The runs below search 12 crystals that contain tantalum for one whose volume per atom is 24.4 Å³, allowing 0.4 Å³ either way. Each run covers one candidate and uses r2SCAN+D3(BJ) in GPAW. The search uses the mean atomic mass of each candidate, already known and given in this table.

```
candidate,mean atomic mass (u)
Ta2WMoS8 (Pmm2),75
TaPtTe4 (P2/m),148
TaPI (P-6m2),113
TaNbTe2Se2 (P3m1),114
TaW3S8 (Pmm2),82
TaS2 (CdI2 type),82
TaIrTe4 (Pmn2_1),147
TaMoTe2S2 (P3m1),99
TaWS4 (P-6m2),82
ZrHfTa2Te8 (P2/m),138
TaW2MoS8 (P3m1),75
TaNbSb2C4 (P3m1),71
```

For crystals that contain tantalum, the mean atomic mass and the volume per atom have mostly risen together in earlier results. Those with a higher mean atomic mass tend to have a larger volume per atom, and this guides the choice.

TaPI is calculated first, with a result of 23.3 Å³. That is below the target. The next candidate therefore has a higher mean atomic mass: TaNbTe2Se2, at 114 u, which gives 24.6 Å³. With this result the search is complete. It took two runs in total.